### SnSiO4 (Pmma): finding the right pressure for a target density

Goal for SnSiO4 (Pmma): find the pressure at which its density reaches 2.76 g/cm³, within 0.01 g/cm³. We calculate this with rigid-ion Morse in LAMMPS. The available settings are limited to 0, 1.5, 3, 4.5 and 6 GPa, and the answer must be sought among these.

We started at 0 GPa and got 2.61 g/cm³. 1.5 GPa is the next setting to try, since the current value is too low and pressure raises the density. It comes out at 2.64 g/cm³. The linear estimate says about 7.5 GPa. We ran the nearest available setting, 6 GPa, and got 2.75 g/cm³. That is within the tolerance, so the search stops here after three runs.